The question is which biaxial strain in the (001) plane gives ZnAl2O4 (spinel) a minimum optical phonon frequency of 180 cm⁻¹, within 1 cm⁻¹. It is answered by calculations with PBE, carried out in VASP 6.6.1. Calculations are available only at the following settings: -3, -1.5, 0, +1.5 and +3 %.

The first setting tried is 0 %, and the value there is 184 cm⁻¹. This is too high, and one run does not show which way to move, so a second run is made at +1.5 %. It gives 180 cm⁻¹. This is within the tolerance, and the search ends after two runs.